### Controlling the mean nearest-neighbour distance of NiPt (R-3m) through the shear strain between [0001] and [11-20]

The aim was to find the shear strain between [0001] and [11-20] at which the mean nearest-neighbour distance of NiPt (R-3m) reached 2.625 Å within 0.002 Å. This was determined from PBE calculations in GPAW. The grid of settings comprised 0, +1.5, +3 and +4.5 % only.

The search began at 0 %, where the value was 2.641 Å. A value that was too high came from the first run, which used an extreme setting. The remaining settings all lay on one side, so +3 % was taken next, with a result of 2.608 Å. The straight line through the previous two runs crossed the target at about +1.5 %. At +1.5 %, the setting nearest to this, the value was 2.625 Å. This agreed with the target of 2.625 Å within the tolerance, and no more runs were needed after three runs.